**The band gap of crystals that contain silicon: a search for a given value**

Calculations with HSE06 in the unnamed plane-wave code are performed on one candidate at a time to find which of 14 crystals that contain silicon has a band gap of 1.0 eV, within 0.2 eV. Prior to these calculations, the structures were relaxed with LDA.

The table below lists the known mean atomic mass of each candidate.

```
candidate          mean atomic mass (u)
ZrSiGe2O8 (C2/m)                   32.7
Si2Ge3Sn (P3m1)                    65.5
MgSiO3 (R-3)                       20.1
YNbSiGeO8 (I-4m2)                  34.2
HfSiC2 (P6_3mc)                    57.6
Ti3SiC4 (P-43m)                    27.5
YNbSiGeS8 (I-4m2)                  44.9
ZrSiGe2Se8 (C2/m)                  74.7
Si7SnC8 (F-43m)                    25.7
Si11Sn (R3)                        35.6
ZrSiGe2Te8 (C2/m)                 107.1
Si3Ge (P2/m)                       39.2
In2SiSnO6 (I4/m)                   47.2
TiSiC2 (P6_3mc)                    25.0
```

Earlier results indicate that, within crystals that contain silicon, the band gap mostly falls as the mean atomic mass rises: those with a higher mean atomic mass have a smaller band gap. The search was directed on this basis.

The first candidate is In2SiSnO6, for which a band gap of 0.0 eV is obtained. To raise the result, a crystal with a lower mean atomic mass is selected: Si3Ge (39.2 u). Its calculation yields 1.0 eV. The target of 1.0 eV is reached within the tolerance, and the search was completed after two runs with this crystal.